Goal: among 13 crystals that contain phosphorus, find one with a mean nearest-neighbour distance of 2.57 Å within 0.04 Å. Each candidate is calculated in turn with MACE-MPA-0 using MACE.

Already known for every candidate is its mean atomic mass, given here.

\begin{tabular}{lr}
\hline
candidate & mean atomic mass (u) \\
\hline
Sr3P2O8 (R-3m) & 34.8 \\
Al2Ga4P3N3 (Cm) & 39.0 \\
AlIn5As5P (Pm) & 83.9 \\
SrMgCuP2 (P3m1) & 47.5 \\
Al4GaP5 (Cm) & 33.3 \\
AlGa7As5P3 (Cm) & 61.4 \\
B4P3N (Pm-3m) & 18.8 \\
AlGa2P3 (Cmc2\_1) & 43.2 \\
Mn3FeP4 (Pm) & 43.1 \\
Al2PN (R3m) & 24.7 \\
GaIn3Sb3P (Amm2) & 101.3 \\
RbScPBr (R3m) & 60.3 \\
Cu3PO4F3 (R3) & 31.1 \\
\hline
\end{tabular}

For crystals that contain phosphorus, a higher mean atomic mass has mostly gone with a larger mean nearest-neighbour distance in earlier results. The choice is guided by that. For Sr3P2O8, the first candidate, the mean nearest-neighbour distance is 1.77 Å. With the value too low, AlIn5As5P is tried next for its higher mean atomic mass of 83.9 u. Result: 2.59 Å. With a result matching 2.57 Å, this crystal is the one looked for. It took two runs.